## Searching among crystals that contain nickel for a crystal with a chosen shear modulus

This workflow searches 15 crystals that contain nickel for one whose shear modulus equals 54 GPa to within 3 GPa, calculating candidates one after another with PBEsol in CP2K. The following table gives the formation energy of the candidates, taken from calculations made earlier.

```
candidate              formation energy (eV/atom)
AlNi3 (Cu3Au type)                          −0.45
NiIrSi4 (P4/mmm)                            −0.48
TiNiSi2 (P4/mmm)                            −0.57
TiNiGe (half-Heusler)                       −0.72
NiSi2 (fluorite)                            −0.42
LuNiSb (half-Heusler)                       −0.86
ZnNi2Ge (Heusler)                           −0.23
HfNiSi (half-Heusler)                       −0.88
In2Ni3PBr (R3m)                             −0.27
VNiSb (half-Heusler)                        −0.06
FeNiSi4 (P4/mmm)                            −0.42
VNiAs (half-Heusler)                        −0.19
TiAlNi2 (Heusler)                           −0.63
InNi4Ge3 (Im-3m)                            −0.03
TiNi3 (Cu3Au type)                          −0.49
```

Since, among crystals that contain nickel, the shear modulus has mostly been lower where the formation energy is higher, the workflow takes this into account when choosing the next candidate. The first calculation, for AlNi3, yields 95 GPa. With the last result too high, InNi4Ge3 is chosen next for its higher formation energy of −0.03 eV/atom. Its calculation gives 23 GPa. From the last two points, a linear estimate suggests a formation energy of roughly −0.21 eV/atom. The candidate nearest to this is VNiAs, with −0.19 eV/atom, and its result is 42 GPa. A straight line through the last two results puts the target at a formation energy of about −0.29 eV/atom. Of the remaining candidates, In2Ni3PBr comes closest with −0.27 eV/atom, and it gives 38 GPa. Against the rule of thumb, the result for In2Ni3PBr lies further from the target than before, so the formation energy does not account for everything. The search proceeds. Since the result lies below the target, a crystal with a lower formation energy is taken next: NiSi2, at −0.42 eV/atom, which gives 55 GPa. This crystal satisfies the target within the tolerance, which ends the search after five runs.